The search concerned Si3Ge3N8 (Imm2): at which biaxial strain in the (001) plane would its volume per atom be 9.014 Å³, within 0.010 Å³? It was carried out with PBEsol in GPAW 26.7.0. Only the settings -2.25, -1.5, -0.75 and 0 % were open to calculation.

A first run was made at 0 %. It gave 9.177 Å³. The current result was too high. As stretching a crystal usually gives it more volume, the setting was moved to -1.5 %, where the value came out at 9.012 Å³.

This lay within the tolerance of the target, and the search ended there after two runs. By interpolation between the runs, exactly 9.014 Å³ corresponded to about -1.482 %.